I look for the biaxial strain in the (0001) plane that gives Ni5AuSn6 (R-3) a volume per atom of 17.61 Å³, within 0.02 Å³. Method: r2SCAN, run in the unnamed code. Only -2.25, -1.5, -0.75 and 0 % can be computed, so I stay with those.

The first run, at 0 %, gives 17.89 Å³.
I need to correct a value that is too high. Given that stretching a crystal usually gives it more volume, the setting to try is -0.75 %. It yields 17.74 Å³.
A straight line through the last two runs reaches the target at about -1.40 %. The nearest setting available is -1.5 %, which gives 17.61 Å³.
This is close enough to 17.61 Å³. The search ends after three runs.